The thickness of a film with (110) faces is sought at which MgCdSe2 (I-42d) has a band gap of 3.616 eV, with a tolerance of 0.030 eV. Calculations with PBE0@PBE in GPAW decide the question. All calculations use structures previously relaxed with PBEsol. The set of permitted settings is restricted to 4.2, 8.5, 12.7 and 17 Å.

A first calculation at 12.7 Å returns 3.474 eV. Too low. With one point the direction is undetermined, so the next run is at 8.5 Å: 3.623 eV. The deviation from 3.616 eV is within the tolerance. The search is complete after two runs.